The shear strain between [1-100] and [0001] at which Ge (P6_3/mmc) attains a mean nearest-neighbour distance of 2.4858 Å, within 0.0006 Å, is sought through calculations with PBE in CP2K. Values exist only at 0, +1.5, +3 and +4.5 %, with no intermediate settings.

The first run, at 0 %, gives 2.4937 Å. Since the result at the extreme setting was already too high, the search continues on the one remaining side with +1.5 %, which gives 2.4899 Å.

A linear estimate places the target at about +3.1 %. The run at the nearest setting, +3 %, yields 2.4862 Å. This is within the tolerance of the target, and the search ends.